Target: an electronic permittivity of 3.952 ± 0.008 for Mg2ZnO3 (Immm). The setting varied is biaxial strain in the (001) plane, and each run is a PBEsol calculation in VASP 6.6.1. The available settings are limited to 0, +1.5, +3 and +4.5 %.

Starting at 0 %, the value obtained is 3.790. An undershoot at the very first run, which used the outermost setting, leaves a single direction open. Moving one step in that direction, to +3 %, gives 3.890. A straight line through the last two runs reaches the target at about +4.9 %. The nearest available setting is +4.5 %, which gives 3.955. This is within the tolerance of the target, so the search ends here.